# Screening crystals of space group R3m for a given value of mean nearest-neighbour distance

Which of 13 crystals of space group R3m has a mean nearest-neighbour distance of 2.46 Å, within 0.03 Å? The mean nearest-neighbour distance is calculated with CHGNet 0.3.0+D3(BJ) in the chgnet package, one candidate at a time.

The following table lists the candidates and their mean atomic masses, which are already known.

```
candidate,mean atomic mass (u)
WMoSe2S2,83.64
InSe,96.90
GaInP2,61.62
Zn2SeS,60.45
MgZnSeS,50.18
BiSbTe3,142.71
Ga2TeSe,86.50
MoSe2,84.63
SiPbC2,64.83
BiSb3Te6,133.99
GaAlSb2,85.06
Cd2SeS,83.96
ZnS,48.72
```

In earlier results for crystals of space group R3m, a larger mean nearest-neighbour distance is mostly found together with a higher mean atomic mass. This helps in picking the next candidate.

Starting with Ga2TeSe, the calculation gives 2.51 Å. This is above the target, and WMoSe2S2 is chosen next for its lower mean atomic mass of 83.64 u. It yields 2.45 Å. This matches the target of 2.46 Å, so the search stops with this crystal.